This section determines, by r2SCAN calculations in the unnamed plane-wave code, the share of Si replaced by B for which the distance to the site's neighbours of CdSiP2 (I-42d) is 2.1326 Å, within 0.0500 Å. Runs are restricted to the settings 0, 6.25, 10 and 25 %.

A first calculation at 6.25 % gives a value of 2.0265 Å. The value lies below the target. To establish the direction, a second run is made at 0 %, with the result 2.2562 Å. The target value, 2.1326 Å, falls between the results for 0 % and 6.25 %, which are neighbouring settings. Neither result lies within the tolerance, and the search therefore found no suitable setting. The setting 6.25 % comes closest, with 2.0265 Å, and a linear estimate places the target near 3.4 %.